This section searches 13 crystals that contain nitrogen for a band gap of 5.574 eV, with a tolerance of 0.100 eV. The band gap is calculated for each candidate in turn, with HSE06@PBE in GPAW. Before these calculations, the structures were relaxed with a different method, PBE.

The candidates and their known mean atomic mass are as follows:

| candidate | mean atomic mass (u) |
|---|---|
| La4S3N2 (Pnnm) | 76 |
| Sr2NF (R-3m) | 52 |
| AlGaIn2N4 (Fmm2) | 48 |
| Si5GeN8 (Cc) | 23 |
| Ge3N4 (Fd-3m) | 39 |
| Cs2Zn3TeN2 (P6/mmm) | 77 |
| Li6Br3N (I4/m) | 30 |
| Si5GeN8 (I-4) | 23 |
| YAlIn2N4 (P3m1) | 50 |
| NbNO (C2/m) | 41 |
| Ba2H3S6N (P-62m) | 40 |
| Ge2SnN4 (Imma) | 46 |
| Zn2SiGeN4 (Pc) | 36 |

In earlier results for crystals that contain nitrogen, mean atomic mass and band gap have mostly moved in opposite directions, a higher mean atomic mass going with a smaller band gap. This helps decide which candidate to try.

Starting with AlGaIn2N4, the band gap comes out at 1.716 eV. Since the value is too low, the search turns to a lower mean atomic mass, choosing Si5GeN8 (Cc) (23 u). It gives 5.596 eV. Since the value is within the tolerance, this crystal is the answer, and no further crystals need to be checked.